## Finding the biaxial strain in the (010) plane that gives Si3Ge4Sn (Amm2) a target mean nearest-neighbour distance

I searched for the biaxial strain in the (010) plane that gives Si3Ge4Sn (Amm2) a mean nearest-neighbour distance of 2.469 Å, accepting a deviation of 0.001 Å. All runs used GFN1-xTB with tblite. No settings other than -3, -2, -1 and 0 % can be used for the runs.

At −2 %, the calculation gives 2.453 Å.
At this point the result is too low. It is known that stretching a crystal usually moves its atoms apart, so the search moves to 0 %. This gives 2.469 Å.
The result is within the tolerance, which ends the search after two runs.